This part asks at which share of Bi replaced by Sb the Young's modulus of YBi (rock salt) comes to 76.18 GPa, with a tolerance of 0.60 GPa. To answer this, calculations were run with MACE-MPA-0 in MACE 0.3.16. Calculations can only be carried out at the following settings: 0, 25, 50, 75 and 100 %.

At 75 %, the first calculation gives 85.27 GPa. This is higher than the target. To see which direction helps, a second run is made at 25 %, with a result of 79.39 GPa. This moved in the right direction, but not by enough. A run further on, at 0 %, gives 76.38 GPa. The target of 76.18 GPa is reached at 0 %, where the value is 76.38 GPa. This needed three runs.